**Biaxial strain in the (010) plane as a means of setting the minimum direct gap of Ti2N2O (Cmc2_1)**

We determine the biaxial strain in the (010) plane at which the minimum direct gap of Ti2N2O (Cmc2_1) reaches 3.895 eV to within 0.005 eV, using GLLB-SC calculations performed with GPAW. The crystal structures entering these calculations had been optimized with PBEsol. The set of settings at which runs were possible comprises -1.5, -0.75, 0, +0.75 and +1.5 % and no others.

An initial calculation at −1.5 % yields 3.928 eV. A result that is too high at the outermost setting leaves only one direction open. The subsequent run therefore used 0 %, for which the value was 3.892 eV. This value lies within the tolerance, and the search therefore ends after two runs.